The search covers 12 crystals with the fluorite structure. Target: a Fermi velocity of 9.2 ×10⁵ m/s, within 0.3 ×10⁵ m/s. Each run is one PBEsol calculation in FLEUR MaX-R8.1 for one candidate. The crystal structures were relaxed beforehand with PBE. The table below gives the mean atomic mass of all candidates. These values are known beforehand.

```
candidate  mean atomic mass (u)
ZrSe2                     83.06
CuMo2                     85.15
LuH2                      59.00
CoMo2                     83.61
AuBi2                    204.98
NiSi2                     38.29
TiH2                      16.63
ZrH2                      31.08
NbAl2                     48.96
PtSn2                    144.17
TaAl2                     78.30
CoSi2                     38.37
```

Earlier results for crystals with the fluorite structure show that a higher mean atomic mass mostly goes with a higher Fermi velocity. This guides the choice.

We start with NiSi2. The result is 6.8 ×10⁵ m/s. This is too low. So the next crystal should have a higher mean atomic mass. We take TaAl2, with mean atomic mass 78.30 u. It gives 3.6 ×10⁵ m/s. This is further from the target, not closer. So mean atomic mass does not explain everything. The search continues after TaAl2. Since the result is too low, we choose a crystal with a higher mean atomic mass. This is PtSn2, at 144.17 u. Its result is 9.0 ×10⁵ m/s. So the search ends with this crystal, close enough to 9.2 ×10⁵ m/s.